The band gap of crystals of three elements compared with a target value

Which of 8 crystals of three elements has a band gap of 3.3 eV, within 0.1 eV? The band gap is calculated with PBE in CP2K, one candidate at a time. All structures were first relaxed with PBEsol. Only then were the listed properties calculated, with a different method.

For all candidates the mean atomic mass is known beforehand. The table below gives it.

```
candidate	mean atomic mass (u)
Ga5C3N (P6_3mc)	44
Ge2CN4 (Aea2)	30
TiNbGe4 (F222)	72
HfTiB2 (Pmn2_1)	62
NiIrSi4 (R-3m)	61
YScO3 (P-3m1)	36
NiCuRu (P3m1)	74
MnCd2S3 (I-4m2)	63
```

To choose among the candidates, we use what earlier results for crystals of three elements show: a higher mean atomic mass mostly comes with a smaller band gap.

The search starts with NiIrSi4, which gives 0.0 eV. The result falls short, and the next choice is Ge2CN4, whose mean atomic mass of 30 u is lower. It yields 3.3 eV. That is within the tolerance of the target, and this crystal is the one we wanted.